**Solution: choosing among crystals of space group C2/m by bulk modulus**

Here the candidates are 11 crystals of space group C2/m, and the target is a bulk modulus of 103 GPa within 4 GPa. We compute it with SevenNet-0 in SevenNet for one crystal at a time.

Earlier calculations give the volume per atom of each candidate, as listed in the table below.

```
candidate   volume per atom (Å³)
La2YCu3O6                   17.4
Li2VCoS4                    14.9
Li3Co2AgO6                   9.7
NiBi2                       23.9
LaLuCu2O4                   16.4
YInO3                       14.6
LaHfFe4Si4                  14.7
Hf2NbWC4                    11.7
ScIn2Cu3O6                  13.9
ZrTaSi4                     15.9
LiCuAgSe2                   22.2
```

In earlier work on crystals of space group C2/m, crystals with a larger volume per atom mostly had a lower bulk modulus. We rely on this trend, within crystals of space group C2/m, to pick the next candidate. We start with ScIn2Cu3O6 and obtain 129 GPa. The value exceeds the target. Next is ZrTaSi4, with a larger volume per atom, namely 15.9 Å³. The calculation gives 148 GPa. This is a step in the wrong direction: ZrTaSi4 moved away from the target even though the volume per atom suggested otherwise. We carry on. Since the result exceeds the target, La2YCu3O6 follows, its volume per atom being larger at 17.4 Å³. The result is 102 GPa. This is the crystal that meets the target of 103 GPa, so the search is complete.